Biaxial strain in the (001) plane required for a given mean nearest-neighbour distance of TiH (P4_2/mmc)

Calculations with WC in SIESTA determine which biaxial strain in the (001) plane brings the mean nearest-neighbour distance of TiH (P4_2/mmc) to 1.8379 Å, within 0.0010 Å. Only the settings -2.4, -1.2, 0, +1.2 and +2.4 % are accessible to the calculations.

The search starts at 0 %, which gives 1.8500 Å. So far the result is too high. It is known that stretching a crystal usually moves its atoms apart. The next setting is therefore -2.4 %, and it yields 1.8381 Å. With this result inside the tolerance of the target, the search is complete.